**Selection among crystals of space group Cm by bulk modulus**

Among 16 crystals of space group Cm, one with a bulk modulus of 138.08 GPa to within 10.00 GPa is sought. Candidates are calculated one after another, using PET-OMat-S in UPET 0.3.1.

For each candidate, the volume per atom from earlier calculations is given in the following table.

| candidate | volume per atom (Å³) |
|---|---|
| Hf2Ta3CN4 | 11.30 |
| CsGeBr2Cl | 37.19 |
| Nb4VC2N3 | 10.84 |
| MgZnCd2Co2O6 | 13.74 |
| ScAl3GaInN6 | 12.24 |
| Al3In3Sb4AsP | 30.25 |
| HfSi3Ge2N8 | 9.95 |
| Mg2ZnHgS4 | 23.27 |
| Na2Au2GePb | 23.65 |
| Nb2W2As3P5 | 16.51 |
| AlIn3Bi2As2 | 32.85 |
| YScAl3N5 | 10.46 |
| Al5As3P2 | 22.42 |
| CoCu5Pt | 12.35 |
| SiSn2Pb | 33.69 |
| CdPbSeS | 30.43 |

Earlier results for crystals of space group Cm show that those with a larger volume per atom mostly have a lower bulk modulus. This guides the choice of candidates.

The first candidate is Hf2Ta3CN4, with a calculated bulk modulus of 273.28 GPa.

The result is too high. The next candidate therefore has a larger volume per atom: Na2Au2GePb, at 23.65 Å³, which gives 40.08 GPa.

From the last two results, a linear estimate locates the target at a volume per atom of about 18.46 Å³. Nb2W2As3P5, at 16.51 Å³, is the closest candidate left and gives 138.84 GPa.

This meets the target: Nb2W2As3P5 gives 138.84 GPa, after three runs.